### Biaxial strain in the (10-10) plane as a handle on the volume per atom of CdS (wurtzite)

I looked for the biaxial strain in the (10-10) plane that brings the volume per atom of CdS (wurtzite) to 24.948 Å³, within 0.040 Å³, using PBEsol in Quantum ESPRESSO. We can only run at -2, -1, 0, +1 and +2 %, which means the closest match among those is the best we can report.

The first run, at +2 %, gives 25.249 Å³. The current value is too high, and stretching a crystal usually gives it more volume. That makes 0 % the sensible next step. It gave 24.823 Å³.

Going by a straight line through the previous two points, the target should be near +0.6 %. At +1 %, the nearest setting on offer, the result is 25.036 Å³. That's where the search stops, with no setting inside the tolerance. The target, 24.948 Å³, lies between what 0 % and +1 % give, and those two are neighbours. +1 % is the closer of the pair at 25.036 Å³, and linear interpolation puts the crossing near +0.6 %.